We seek the biaxial strain in the (001) plane for which the mean nearest-neighbour distance of TiAlNi4 (F-43m) equals 2.463 Å within 0.003 Å. The calculations are done with r2SCAN using VASP 6.6.1. Runs were possible only at the settings -2.4, -1.6, -0.8 and 0 %.

A first calculation at −2.4 % returns 2.405 Å. The result so far is too low. It is known that stretching a crystal usually moves its atoms apart. The next run therefore uses −1.6 %. It gives 2.424 Å. Fitting a straight line to the last two runs points to about +0.04 %. We take 0 % as the nearest option. The result is 2.463 Å. The run at 0 % gives 2.463 Å, which is close enough to 2.463 Å. This concludes the search.